Which of the crystals that contain bromine has the band gap we are after?

Which of 12 crystals that contain bromine has a band gap of 1.748 eV, to within 0.080 eV? We calculate the band gap for one candidate at a time, using PBE+D3(BJ) in GPAW.

Earlier calculations provide the following values of the formation energy for the candidates.

```
candidate,structure,formation energy (eV/atom)
NbBiBr,P3m1,-0.3342
Bi4AsTe3SeBr,Cm,-0.2465
InAuBr2,P3m1,-0.3347
TiBr3Cl,P2,-1.4752
NbSbP2Br2,P-6m2,0.0072
Hf2Ti2Br3N4Cl,Pm,-1.6610
ZrBr4,P2/c,-1.6530
NbAsBr,P3m1,-0.4515
NbVAs2Br2,Cm,-0.4245
MgB2Br8,P-3m1,-0.7578
Zn4P2IBr,P3m1,-0.3752
ScVAs2Br2,Pm,-0.7669
```

For crystals that contain bromine, earlier results suggest that the band gap is mostly smaller where the formation energy is higher. This is our guide in choosing the next candidate.

The first candidate is InAuBr2. Its band gap comes out as 0.000 eV. The result is below the target, so the next candidate should have a lower formation energy. We choose TiBr3Cl, with -1.4752 eV/atom, and get 1.741 eV. That is close enough to the target of 1.748 eV, so the search ends with this crystal.